Search of crystals that contain gallium for a set value of net spin moment per atom

A net spin moment per atom of 1.022 μB, to within 0.040 μB, is sought among 11 crystals that contain gallium. Each candidate in turn is calculated with PBE in GPAW.

Previous calculations give the volume per atom for each of the candidates. These values are set out in the table that follows.

| candidate | volume per atom (Å³) |
|---|---|
| CeTi2Ga2Sb (P4mm) | 21.6 |
| MnGaPtRu (F-43m) | 14.2 |
| V6GaPb (Pm-3) | 14.9 |
| MnGa (P4/mmm) | 13.5 |
| MnGa2Mo (P2_1/m) | 14.7 |
| HfVGa4 (Pmmm) | 16.7 |
| Mn6AlGaC2 (Fm-3m) | 11.1 |
| MnGa4 (Im-3m) | 17.7 |
| MnGaCo2 (Heusler) | 11.8 |
| MnGaGe (P4/nmm) | 15.2 |
| GaCuF4 (R-3m) | 11.4 |

Previous work on crystals that contain gallium shows that a larger volume per atom usually goes with a smaller net spin moment per atom. Within crystals that contain gallium, this serves as a guide when choosing which candidate to calculate.

Beginning with MnGa2Mo, the result is 0.594 μB. Too low, so the search moves to a smaller volume per atom. MnGaCo2, at 11.8 Å³, yields 1.024 μB. This crystal matches the target within the tolerance and is the one sought.